### Choosing among films that contain cadmium to match a set band gap

The question here is which of 8 films that contain cadmium has a band gap of 1.72 eV, to within 0.09 eV. We calculate the band gap for one candidate at a time with PBEsol in VASP.

We already have the mean nearest-neighbour distances of all the candidates from earlier work:

```
candidate       crystal structure                    film  mean nearest-neighbour distance (Å)
ZnCd2SeS2(100)               Imm2                   8.1 Å                                2.375
Cd3Ni(111)             Cu3Au type                   7.1 Å                                2.780
Cd3Se2S(11-20)              P-3m1                   3.9 Å                                2.535
Cd2As2O7(110)                   –  11 Å, O at the surface                                1.803
MgCdS2(11-20)                 R3m                   8.1 Å                                2.417
Be4CdSe5(100)               I-4m2                   3.7 Å                                2.172
CdAg(11-20)               WC type                   6.0 Å                                2.803
CdSnP2(11-20)                P3m1                   4.2 Å                                2.440
```

Previous results for films that contain cadmium point to a trend: a larger mean nearest-neighbour distance mostly comes with a smaller band gap. The search follows this trend.

The search begins with Be4CdSe5(100), giving 2.15 eV. Since the value is too high, a crystal with a larger mean nearest-neighbour distance comes next. That is ZnCd2SeS2(100), at 2.375 Å, and it yields 1.75 eV. This is the crystal we were looking for, so the search ends here.